### Finding a wanted band gap among crystals of space group Cmc2_1

Here we go through 15 crystals of space group Cmc2_1, calculating the band gap of one at a time with PBE in the unnamed code, until one reaches 1.38 eV within 0.20 eV. For each candidate the mean nearest-neighbour distance is already known from earlier calculations:

```
candidate  mean nearest-neighbour distance (Å)
TaAlO4                                  1.8488
NaGe2N3                                 1.9327
SrMgCl4                                 2.5901
Ba2YInTe5                               3.0419
Li2SiO3                                 1.7356
SiGe3Sn2                                2.5101
Al2InN3                                 1.9509
B3P2N                                   1.7185
NiRu3                                   2.6180
Al2GaAs3                                2.4782
ZrTi3Si4                                2.5064
Al2BN3                                  1.7017
ScTaO4                                  1.9651
Ga3PN2                                  2.0528
Na2GeO3                                 1.9489
```

Earlier results for crystals of space group Cmc2_1 show that those with a larger mean nearest-neighbour distance mostly have a smaller band gap. This guides the choice of candidates.

We start with ScTaO4, which gives 3.51 eV.

The result is above the target. Next is Al2GaAs3, with a larger mean nearest-neighbour distance of 2.4782 Å, which gives 1.27 eV.

This crystal meets the target of 1.38 eV, so the search stops after two runs.